For VN (NiAs type), the biaxial strain in the (0001) plane giving a volume per atom of 8.614 Å³, with a tolerance of 0.010 Å³, was searched for. The calculations were carried out at the PET-OMat-S level using UPET 0.3.1. The accessible settings are restricted to -1, -0.5, 0, +0.5 and +1 %, and no runs are possible at any other value.

Initially, 0 % was used, and 8.586 Å³ was obtained. A value that is too low has been obtained up to this point. Since stretching a crystal usually gives it more volume, the setting +0.5 % is selected next, and the result is 8.650 Å³. Between 0 % and +0.5 %, which are neighbours among the available settings, the target of 8.614 Å³ is passed, but neither of their results falls within the tolerance. The result closest to the target is that of 0 %, with 8.586 Å³. By a straight line between the two results, the target would be reached at about +0.22 %.